### Search over thickness of a film with (10-10) faces for a target surface energy in Pb3Te2S (P-3m1)

For Pb3Te2S (P-3m1), the thickness of a film with (10-10) faces is adjusted until the surface energy comes to 0.369 J/m², within 0.002 J/m². The surface energy is calculated with PET-MAD-S 1.6 in UPET. Runs are available only at 3.9, 7.8, 11.7 and 15.6 Å.

The first run, at 3.9 Å, gives 0.457 J/m². The starting setting was the most extreme one available. Its value exceeded the target. Settings on the far side do not exist, so the search moved the other way. With 7.8 Å, the value is 0.372 J/m². The value moved toward the target but fell short. So the next run goes further, to 15.6 Å. It gives 0.324 J/m². The runs at 7.8 Å and 15.6 Å lie on either side of the target. The next setting, 11.7 Å, lies between them. The result is 0.368 J/m². This value lies close enough to the target of 0.369 J/m². The search is complete.